Matching a desired work function within films that contain iron

Using SIESTA 5.4.2 at the PBE level, we calculate the work function of 9 films that contain iron one at a time until a value of 4.509 eV, within 0.040 eV, is found.

The table below gives the mean nearest-neighbour distance of each candidate, taken from previous calculations.

```
candidate,crystal structure,film,mean nearest-neighbour distance (Å)
SrFe2BiAs(101),–,"8 Å, Bi at the surface",2.5997
Ta5Fe4Ni6(110),–,"11 Å, Fe at the surface",2.5684
FeNi(11-20),WC type,6.2 Å,2.4415
Fe5Ni7Cu2(001),–,"9 Å, Cu at the surface",2.4485
Fe5Ni7Ru2(001),–,"9 Å, Ru at the surface",2.4592
Fe2CoNi(110),P4/mmm,8.1 Å,2.4059
Hf2FeCoSi2(110),–,"8 Å, Fe at the surface",2.4042
Hf2Fe3Co5(110),–,"10 Å, Hf at the surface",2.4363
AlFe(110),CsCl type,10.1 Å,2.4827
```

Among films that contain iron, previous calculations show that a larger mean nearest-neighbour distance generally accompanies a larger work function. The selection is informed by this correlation.

We begin with FeNi(11-20), for which the work function is 3.704 eV.

With the value too low, a larger mean nearest-neighbour distance is sought, and Ta5Fe4Ni6(110) (2.5684 Å) is selected. It returns 4.647 eV.

The result is above the target, so AlFe(110), with a smaller mean nearest-neighbour distance of 2.4827 Å, is calculated next and gives 4.298 eV.

On the basis of the results obtained and the rule guiding the search, the sought crystal is expected to have a mean nearest-neighbour distance between 2.4827 Å and 2.5684 Å. None of the remaining untested candidates falls within this interval, and the search therefore ends without a match after three runs. The closest result was obtained for Ta5Fe4Ni6(110), at 4.647 eV.